# Searching crystals that contain tin for a target minimum direct gap

The aim was to identify which of 12 crystals that contain tin had a minimum direct gap of 0.7 eV within 0.1 eV. Candidates were calculated one after the other with LDA (VWN) in FLEUR MaX-R8.1. The crystal structures had been relaxed with r2SCAN+D3(BJ) before these calculations. The mean atomic mass, already known for every candidate, is listed in the following table.

| candidate | mean atomic mass (u) |
|---|---|
| SnSeS (P3m1) | 76.6 |
| SnO (Pmn2_1) | 67.4 |
| Zr2Sn2SeS7 (P3m1) | 60.3 |
| SnBr4 (P-43m) | 87.7 |
| MgSn5O6 (P4mm) | 59.5 |
| SnI4 (P-43m) | 125.3 |
| SnS2 (R-3m) | 60.9 |
| Hf2Sn2SeS7 (P3m1) | 74.8 |
| SnSeS (P6_3mc) | 76.6 |
| Sn2Se3S (P-3m1) | 84.4 |
| PtSnSe2S2 (P2/m) | 89.3 |
| ZrSnSeS3 (P3m1) | 64.2 |

Earlier results for crystals that contain tin showed that those with a higher mean atomic mass mostly had a smaller minimum direct gap. This trend guided the choice of candidates.

For Hf2Sn2SeS7, calculated first, the minimum direct gap came out as 1.1 eV.

This result was too high, so a crystal with a higher mean atomic mass was taken next: PtSnSe2S2, with 89.3 u, gave 1.0 eV.

To lower the result, we selected SnI4, whose mean atomic mass of 125.3 u was higher, and obtained 0.8 eV.

This crystal was therefore identified as the one sought, and the search ended after three runs.